Target: an electronic permittivity of 4.39 for AlGaIn2O6 (P-6m2), within 0.01. I vary the biaxial strain in the (0001) plane and calculate with PBEsol, using VASP 6.6.1. My choice is limited to 0, +1.2, +2.4 and +3.6 %.

Starting point 0 %. Result: 4.23. Since the first run sat at an extreme setting and gave too low a value, only one direction is left to search. The next run used +2.4 %. It gave 4.34. A straight line through the last two runs reaches the target at about +3.5 %. The nearest setting available is +3.6 %, which gives 4.39. That is within the tolerance, so I stop here.

The runs described above, in the order they were made:

```
strain (%)  electronic relative permittivity
0                                       4.23
2.4                                     4.34
3.6                                     4.39
```